Search over strain along [001] under uniaxial stress for a chosen volume per atom of BaCrSb2 (I4/mmm)

At which strain along [001] under uniaxial stress does the volume per atom of BaCrSb2 (I4/mmm) come to 28.653 Å³, within 0.010 Å³? This was determined from PBEsol calculations in VASP. The available settings are limited to -1.6, -0.8, 0, +0.8 and +1.6 %.

The initial run was done at -0.8 % and yields 28.701 Å³. The value so far is too high. Since stretching a crystal usually gives it more volume, the next run uses -1.6 %, which gives 28.646 Å³. The target of 28.653 Å³ is thus met within tolerance, and the search stops here.